Using PBE in VASP 6.6.1, I went through 10 crystals that contain calcium one at a time to find one with a maximum zone-centre phonon frequency without LO shift of 798.4 cm⁻¹, allowing 20.0 cm⁻¹. For each candidate, the volume per atom from earlier calculations is shown in the table.

| candidate | structure | volume per atom (Å³) |
|---|---|---|
| Ca2CdHgS4 | P3m1 | 28.95 |
| CaAgAs | P-62m | 21.82 |
| Ca2TiSnO6 | Pmm2 | 13.07 |
| CaClF | P6_3/mmc | 18.74 |
| Sr2CaMoO6 | Fm-3m | 14.42 |
| CaZn6CdS8 | P-42m | 22.11 |
| CaHCl | P6_3/mmc | 17.46 |
| Ca2AgSi | Amm2 | 25.47 |
| Ca2TiPbO6 | Fm-3m | 13.40 |
| Ca2Li2SbAs | P4mm | 30.38 |

Among crystals that contain calcium, earlier results showed volume per atom and maximum zone-centre phonon frequency without LO shift mostly moving in opposite directions: a larger volume per atom usually meant a lower maximum zone-centre phonon frequency without LO shift. This guided the choice.

My first pick was CaAgAs, with a result of 226.3 cm⁻¹. That was too low, so I took a crystal with a smaller volume per atom next: Ca2TiPbO6, with a volume per atom of 13.40 Å³. It gave 803.5 cm⁻¹. The result was within the tolerance, so the search among the crystals ended here after two runs.